Task: find the pressure at which YNi2B2C (I4/mmm) has a density of 6.29 g/cm³, within 0.01 g/cm³. The runs use PBE in Quantum ESPRESSO. Runs are possible only at 0, 3, 6 and 9 GPa.

The calculation at 0 GPa comes first. It gives 6.09 g/cm³. The result is too low. Recall that pressure raises the density. We therefore try 6 GPa and get 6.28 g/cm³. The result is close enough to 6.29 g/cm³. The search ends after two runs.